Task: set the share of Te replaced by S so that the mean nearest-neighbour distance of In2Te3 (Imm2) is 2.6734 Å, within 0.0200 Å. Method: PBE. Program: ABINIT. Runs are possible only at 0, 33.3, 66.7 and 100 %.

At 100 %, the first run gives 2.4648 Å. The value from the first run is too low. That run used an extreme setting, so only one direction is left. We take 66.7 % next. The result is 2.5950 Å.

A straight line through the last two runs reaches the target at about 47 %. The nearest available setting is 33.3 %. It gives 2.6626 Å. This matches 2.6734 Å within the tolerance. The search stops after three runs.

Below is the full list of runs, in the order they were carried out.

| share replaced (%) | mean nearest-neighbour distance (Å) |
|---|---|
| 100 | 2.4648 |
| 66.7 | 2.5950 |
| 33.3 | 2.6626 |